Reaching a set mean nearest-neighbour distance in Al4TeSeS2 (P3m1) by changing the pressure

Target: a mean nearest-neighbour distance of 2.385 Å for Al4TeSeS2 (P3m1), with a tolerance of 0.002 Å. We vary the pressure and calculate each case with r2SCAN+D3(BJ) in VASP. The available runs are at 0, 1.5, 3 and 6 GPa only.

Starting from 1.5 GPa, we obtain 2.419 Å.
The value so far is too high. Since pressure usually brings the atoms closer together, the next setting to try is 3 GPa, and it gives 2.406 Å.
A linear estimate through the last two runs points to about 5.4 GPa. We run the nearest setting, 6 GPa, and obtain 2.384 Å.
That is inside the tolerance. No further runs are needed.